Sought here is the biaxial strain in the (0001) plane that gives Ga2SeS (P6_3mc) a volume per atom of 22.436 Å³ within 0.030 Å³. The values come from r2SCAN+D3(BJ) in VASP. At settings other than -1.5, -1, -0.5 and 0 %, no runs can be done.

At 0 %, the first run gives 22.972 Å³. It is known that stretching a crystal usually gives it more volume. With the current value too high, that points to -0.5 %, and the run there gives 22.798 Å³. By a linear estimate, the target lies at about -1.54 %. Running at the nearest setting, -1.5 %, yields 22.449 Å³. This falls within the tolerance, so the search for 22.436 Å³ ends with three runs.

For reference, every run from the steps above is collected here, in order.

| strain (%) | volume per atom (Å³) |
|---|---|
| 0 | 22.972 |
| -0.5 | 22.798 |
| -1.5 | 22.449 |